The question addressed here is which of 12 crystals of space group I-4m2 has a maximum atomic spin moment of 3.74 μB, within 0.10 μB. The maximum atomic spin moment is calculated for one candidate at a time with PBEsol in GPAW. The volumes per atom of the candidates are known from previous calculations and are given below.

```
candidate  volume per atom (Å³)
LaMnRuSi2                17.101
HfVCoSi2                 14.227
CoNi2Pd                  11.583
RbMnTe2                  32.846
ZrMnC                    13.175
RbMn2AsSe                27.025
HfVO4                    12.380
CsCoCuS2                 20.307
SrMnNiAs2                18.565
RbMnCuS2                 20.182
BaNbMnBi2                27.006
CoNi2Cu                  10.674
```

In crystals of space group I-4m2, a larger volume per atom has usually been associated with a larger maximum atomic spin moment. This observation, limited to crystals of space group I-4m2, guides the order in which candidates are examined.

For HfVO4, the first candidate, the maximum atomic spin moment is found to be 0.97 μB. Because this value is below the target, the next calculation concerns RbMnTe2, whose volume per atom is larger, at 32.846 Å³. It returns 3.69 μB. This crystal is therefore the one sought, and the search concludes.